### Screening films with (10-10) faces for a target ionisation energy

Objective: one of 14 films with (10-10) faces with an ionisation energy of 5.828 eV, to within 0.080 eV. Method: HSE06@PBE in GPAW 26.7.0, one candidate per run. Geometries were taken from a preceding LDA relaxation.

For each candidate, the band gap is available from earlier calculations and is given in the table below.

```
candidate        crystal structure                     film  band gap (eV)
Cs2ZrF6(10-10)               P-3m1                   21.4 Å            8.5
CdTe(10-10)               wurtzite                    7.9 Å            2.1
GaInO3(10-10)             P6_3/mmc                    8.6 Å            2.9
Mg2ZnO3(10-10)               P-3m1                    5.1 Å            3.7
AlN(10-10)                wurtzite                   21.4 Å            4.1
AlP(10-10)                wurtzite                    6.6 Å            2.6
GaAs(10-10)               wurtzite                    6.9 Å            1.8
GaP(10-10)                wurtzite                   13.2 Å            2.0
AlInS3(10-10)             P6_3/mmc                   13.5 Å            1.8
SiGe3(10-10)                P6_3mc         10.2 Å, H-capped            1.5
ZnS(10-10)                  P6_3mc                    7.5 Å            2.2
SiC(10-10)                wurtzite          8.0 Å, H-capped            3.9
MgSn2Br6(10-10)              P-31m                   18.2 Å            2.6
MgCd3O4(10-10)                   –  12 Å, Mg at the surface            1.6
```

For films with (10-10) faces, a higher ionisation energy is mostly found together with a larger band gap, according to earlier results. Candidates are chosen accordingly. The first candidate, GaAs(10-10), gives an ionisation energy of 5.291 eV. The result is too low. Next is a crystal with a larger band gap: MgSn2Br6(10-10), with 2.6 eV. It gives 6.195 eV. The last two points, taken as linear, give a band gap of about 2.3 eV for the target. The nearest remaining candidate, ZnS(10-10) with 2.2 eV, gives 5.795 eV. This is the crystal that was sought, and the search ends.